The target is a linear thermal expansion coefficient at 300 K of 9.5 ×10⁻⁶/K, with a tolerance of 0.3 ×10⁻⁶/K. There are 11 crystals that contain titanium to choose from. Each linear thermal expansion coefficient at 300 K comes from a PBEsol calculation in VASP 6.6.1. For reference, the table gives the formation energy of all candidates. The numbers are from earlier calculations.

```
candidate	structure	formation energy (eV/atom)
TiTa2C3	Immm	-0.810
ZrTi3O8	C222	-3.234
TiCu	P4/nmm	-0.143
TiAg	P4/nmm	-0.081
TiC	rock salt	-0.919
TiAu	P4/nmm	-0.474
TiAlAg	P6_3/mmc	-0.197
Ti2TaB6	R-3m	-1.023
TiAl2	Cmmm	-0.439
TiAlCu2	Heusler	-0.322
TiSiN2	R-3m	-1.173
```

The choice of candidate relies on earlier results for crystals that contain titanium. In those results, the linear thermal expansion coefficient at 300 K is mostly larger where the formation energy is higher.

For TiC, the first candidate, the linear thermal expansion coefficient at 300 K is 5.5 ×10⁻⁶/K. The value is too low. The next crystal, TiAg, has a higher formation energy of -0.081 eV/atom. The result is 11.3 ×10⁻⁶/K. From a straight line through the last two results, the formation energy should be about -0.341 eV/atom. TiAlCu2, with -0.322 eV/atom, is the nearest one left. It gives 11.5 ×10⁻⁶/K. The result for TiAlCu2 moved away from the target, against the rule of thumb. So the formation energy is not all that counts. The search goes on. With the result too high, the search moves to TiTa2C3, whose formation energy of -0.810 eV/atom is lower, and obtains 5.2 ×10⁻⁶/K. The last two results, joined by a straight line, suggest a formation energy of about -0.477 eV/atom. TiAu is nearest among those left, at -0.474 eV/atom. It gives 9.5 ×10⁻⁶/K. The search is complete after five runs. This crystal meets the target.